## Among crystals that contain selenium, a crystal with a given band gap

Which of 8 crystals that contain selenium has a band gap of 4.39 eV, within 0.07 eV? The band gap is calculated with G0W0@PBE in ABINIT for one candidate at a time. Before these calculations, the structures were relaxed with another method, r2SCAN.

The table below lists the mean atomic mass, already known, for each candidate.

\begin{tabular}{lr}
\hline
candidate & mean atomic mass (u) \\
\hline
Rb2Se (antifluorite) & 83 \\
CsAu3Se2 (P-3m1) & 147 \\
HgSe (P3\_121) & 140 \\
Li2Se (antifluorite) & 31 \\
K2Se (antifluorite) & 52 \\
BeSe (wurtzite) & 44 \\
Na2Se (antifluorite) & 42 \\
Sr3SeO2 (P-3m1) & 62 \\
\hline
\end{tabular}

Earlier results for crystals that contain selenium show that those with a higher mean atomic mass mostly have a smaller band gap, which guides the choice among these candidates.

To begin with, HgSe is calculated and yields 1.70 eV.

With the result below the target, Li2Se is chosen for its lower mean atomic mass of 31 u. It gives 4.37 eV.

Since this is within the tolerance of the target value, this crystal is the one that was looked for, found after two runs.